Which of 13 crystals of space group Fmmm reaches a band gap of 5.70 eV, within 0.20 eV? Candidates are calculated one after another with HSE06@PBE in GPAW 26.7.0. All structures had been relaxed with PBE before these calculations.

Mean atomic mass is already known for each candidate:

| candidate | mean atomic mass (u) |
|---|---|
| Ba2Hf2S3O3 | 78 |
| CsGeI2Br | 108 |
| ZrSiO4 | 31 |
| CsSnPbBr5 | 107 |
| CsInTeSe | 114 |
| Cs3Rb3Br2O2 | 85 |
| Cs3Na3Br2O2 | 66 |
| CsSnPbI5 | 137 |
| SnSiO4 | 35 |
| Cd3Br2Cl2F2 | 67 |
| GaTlTeSe | 120 |
| SiGeO4 | 27 |
| NaAlAsI | 63 |

Earlier results for crystals of space group Fmmm show that those with a higher mean atomic mass mostly have a smaller band gap. This guides the choice of the next candidate.

1. Ba2Hf2S3O3 is calculated first and gives 2.02 eV.
2. The result is below target. Next is SiGeO4, with a lower mean atomic mass of 27 u, giving 5.78 eV.

That meets the target within the tolerance. This crystal is the one sought, and the search ends here.